**Finding the biaxial strain in the (001) plane that gives Li2AlGaO4 (C222_1) the wanted density**

The question is at which biaxial strain in the (001) plane the density of Li2AlGaO4 (C222_1) reaches 3.291 g/cm³, within 0.007 g/cm³. I answer it with SevenNet-0+D3(BJ) calculations in SevenNet 0.13.0. My runs are limited to -2, -1, 0, +1 and +2 %.

My first setting was +2 %, which gives 3.251 g/cm³. The value so far is too low. Since stretching a crystal usually lowers its density, I moved to +1 %, which gave 3.288 g/cm³. That is within tolerance, so I stopped there.